**Screening point defects in crystals that contain gallium for a given change in volume per atom**

A change in volume per atom of 1.492 %, within 0.100 %, is the target. The 16 candidates are point defects in crystals that contain gallium, and each is calculated individually with GFN1-xTB in tblite.

For each candidate, the distance to the site's neighbours is available from earlier calculations. The table that follows gives these values.

| candidate | crystal structure | defect | mean distance to neighbours (Å) |
|---|---|---|---|
| Al2Ga2As3P | R3m | Ge-doped, cell of 32 atoms | 2.587 |
| AlGaInP3 | P3m1 | Hg-doped, cell of 36 atoms | 2.615 |
| Ga4As3P | R3m | Sn-doped, −0.5% biaxial strain in the (0001) plane, cell of 32 atoms | 2.656 |
| AlGaIn2P4 | Cm | 25% Si, −2% biaxial strain in the (001) plane | 2.263 |
| Al5GaP6 | C222 | 20% Si | 2.296 |
| GaAlAs2 | P3m1 | Sn-doped, cell of 36 atoms | 2.554 |
| Al3GaAs2P2 | Cm | Cd-doped, cell of 32 atoms | 2.677 |
| AlGa2As3 | Imm2 | Bi-doped, −1% biaxial strain in the (001) plane, cell of 30 atoms | 2.634 |
| AlGa4As2P3 | Imm2 | 12.5% Ge | 2.517 |
| AlGaIn3P5 | R3m | Hg-doped, cell of 40 atoms | 2.623 |
| GaP | I-4m2 | 25% Sn, +2.4% biaxial strain in the (001) plane | 2.630 |
| AlGa4As4P | R3m | S-doped, cell of 30 atoms | 2.522 |
| Ga2In3P5 | I-4m2 | 10% Te | 2.780 |
| Ga3AlAs4 | I222 | Sn-doped, +0.5% biaxial strain in the (100) plane, cell of 32 atoms | 2.703 |
| Ga3AsP2 | Cm | 5.56% Hg | 2.643 |
| Al2Ga4As5N | Pm | Ge-doped, cell of 24 atoms | 2.440 |

Among point defects in crystals that contain gallium, a larger distance to the site's neighbours mostly goes with a larger change in volume per atom, as earlier results show. The search uses this to choose the next candidate.

Hg-doped AlGaInP3 is calculated first. The result is 1.063 %.

Since the result is too low, Sn-doped Ga4As3P is chosen next for its larger distance to the site's neighbours of 2.656 Å. It yields 0.946 %.

Contrary to expectation, Sn-doped Ga4As3P lies further from the target. This shows that the distance to the site's neighbours alone does not decide the outcome. A result that is too low calls for a larger distance to the site's neighbours. The candidate Sn-doped Ga3AlAs4 has 2.703 Å. It yields 1.439 %.

This crystal is therefore the one that was sought.